## Searching crystals that contain zirconium for a target formation energy

Among 10 crystals that contain zirconium, the crystal with a formation energy of -0.552 eV/atom, within 0.100 eV/atom, was searched for by calculating candidates individually with PBEsol in VASP. The table below gives the volume per atom of every candidate as known from previous calculations.

| candidate | structure | volume per atom (Å³) |
|---|---|---|
| ZrSi2O | Cmmm | 14.6 |
| ZrMn2GeO6 | R3 | 10.9 |
| Zr3Nb2Al | R32 | 19.5 |
| ZrZn3 | I4/mmm | 15.9 |
| ZrHf2NbO8 | C2/m | 12.3 |
| SrSc2ZrO6 | I-42m | 12.3 |
| ZrN | rock salt | 11.8 |
| Zr2ZnCuSi4 | P-4m2 | 15.3 |
| Sr2ZrSnO6 | P4mm | 13.8 |
| ZrW9 | P-6m2 | 16.5 |

The selection relied on a trend seen in earlier results for crystals that contain zirconium, in which a larger volume per atom usually accompanies a higher formation energy.

The first candidate, SrSc2ZrO6, gave a formation energy of -3.304 eV/atom. To raise the value, a candidate with a larger volume per atom was selected. ZrW9, with 16.5 Å³, gave 0.516 eV/atom. A linear estimate based on the two latest results puts the target near a volume per atom of 15.3 Å³. The nearest remaining candidate is Zr2ZnCuSi4, with 15.3 Å³, which yielded -0.603 eV/atom. This crystal thus satisfies the target of -0.552 eV/atom and concludes the search.